### Screening crystals of space group P4/mmm that contain antimony for density

This section identifies which of 13 crystals of space group P4/mmm that contain antimony has a density of 7.2 g/cm³, within 0.3 g/cm³. The density is calculated for one candidate at a time with PBE in VASP. The mean atomic mass of each candidate is already known and is listed below.

```
candidate,mean atomic mass (u)
SbSe5,86.1
Ge2Sb,89.0
Na2Sb,55.9
Al3B2Sb,37.4
KAg4Sb3,104.5
Sc3B2Sb,46.4
SbO4,37.2
Sb5O,104.1
YSnSbC2,70.7
Zn2Sb3O2,75.4
Hf2Sb,159.6
Sc4InSb,69.4
ReSb2,143.2
```

Earlier calculations on crystals of space group P4/mmm that contain antimony indicate that mean atomic mass and density mostly rise together: a higher mean atomic mass usually accompanies a higher density. The candidates are chosen accordingly.

Ge2Sb is taken first and gives 5.9 g/cm³. This is too low, so a crystal with a higher mean atomic mass is taken next: KAg4Sb3, whose mean atomic mass is 104.5 u. It gives 6.6 g/cm³. As the result falls short of the target, the next candidate has a higher mean atomic mass. This is ReSb2, at 143.2 u, which gives 9.3 g/cm³. The search ended without a match. The results so far and the rule that guided the search place the wanted crystal at a mean atomic mass between 104.5 u and 143.2 u, but none of the untried candidates lies in that range. The closest result was that of KAg4Sb3, at 6.6 g/cm³.